To find the pressure at which Sn4Se3S5 (Cm) has a mean nearest-neighbour distance of 2.594 Å (within 0.001 Å), I ran a series of PBE+D3(BJ) calculations with the unnamed code. The choice is restricted to 0, 1, 2 and 4 GPa, since those are the only settings at which runs can be made.

The first run, at 1 GPa, gives 2.614 Å. Because pressure usually brings the atoms closer together, a result that is too high points toward 2 GPa. Running that setting gives 2.607 Å.

A linear estimate from the last two results points to roughly 3.9 GPa. Running at 4 GPa, the nearest setting to that, gives 2.595 Å. That meets the target within the tolerance, so we can stop here.